Calculations with PET-MAD-S 1.6 in UPET 0.3.1 are run on 12 crystals that contain indium, one after the other, until one has a Young's modulus of 41.1 GPa within 9.0 GPa.

For each candidate, the formation energy from earlier calculations is shown in the table.

| candidate | structure | formation energy (eV/atom) |
|---|---|---|
| GaIn2Se3 | Immm | -0.493 |
| Y2ScInN4 | R-3m | -1.530 |
| GaIn3Sb2P2 | Fmm2 | -0.256 |
| GaIn4As5 | I-4 | -0.387 |
| InCuAg5Sn | Pmm2 | 0.026 |
| AlIn3Sb2P2 | Amm2 | -0.280 |
| GaIn2Sb2As | Pm | -0.260 |
| Sc6InN7 | R-3m | -1.898 |
| InAg2Sn | Cmmm | 0.069 |
| GaInS3 | P6_3/mmc | -0.671 |
| Al3Ga2InN6 | Cm | -1.024 |
| GaInBiSb | P3m1 | -0.120 |

Earlier results for crystals that contain indium show that those with a higher formation energy mostly have a lower Young's modulus. This guides the choice.

1. We start with GaIn2Sb2As, which gives 61.9 GPa.
2. The result exceeds the target. We move to GaIn3Sb2P2, with a higher formation energy of -0.256 eV/atom, and get 70.0 GPa.
3. For GaIn3Sb2P2, the value moved the wrong way. The formation energy is therefore not the only factor. The search goes on. To bring the value down, a crystal with a higher formation energy is chosen. This is InCuAg5Sn (0.026 eV/atom), which gives 65.7 GPa.
4. To bring the value down, a crystal with a higher formation energy is chosen. This is InAg2Sn (0.069 eV/atom), which gives 37.9 GPa.

That is within the tolerance, so this crystal is the one sought. The search took four runs.